Target density of Ti2Fe4SnC (P4/mmm) and the pressure that yields it

We search for the pressure at which the density of Ti2Fe4SnC (P4/mmm) reaches 8.169 g/cm³ within 0.020 g/cm³, using PBEsol calculations in VASP 6.6.1. The available settings are limited to 0, 4, 8 and 12 GPa.

A first run at 4 GPa gives a value of 8.298 g/cm³. So far the result is too high. From physics, pressure raises the density. This points to 0 GPa, and the run gives 8.162 g/cm³. This value is within the tolerance, which ends the search. Interpolation between the runs gives about 0.21 GPa as the setting for exactly 8.169 g/cm³.